We sought the shear strain between [001] and [110] at which the mean nearest-neighbour distance of K2Te (antifluorite) reaches 3.489 Å within 0.004 Å, using SCAN calculations in GPAW 26.7.0. Calculations are available only at the following settings: 0, +1.8, +3.6 and +5.4 %.

The first setting, 0 %, gives a value of 3.528 Å.

The first run used the extreme setting and returned a value that was too high. This left settings on a single side of it, of which +1.8 % was tried next. The result was 3.513 Å.

A linear estimate from the last two results places the target near +4.7 %. At the closest available setting, +5.4 %, we obtain 3.478 Å.

The straight line through the last two points meets the target at roughly +4.3 %. We therefore ran +3.6 %, the nearest available setting, and obtained 3.496 Å.

The search ends without a setting that meets the tolerance. The target of 3.489 Å falls between the results obtained at +3.6 % and +5.4 %, which are adjacent among the available settings. The nearest value, 3.496 Å, belongs to +3.6 %. A straight line between the two results would reach the target at about +4.3 %.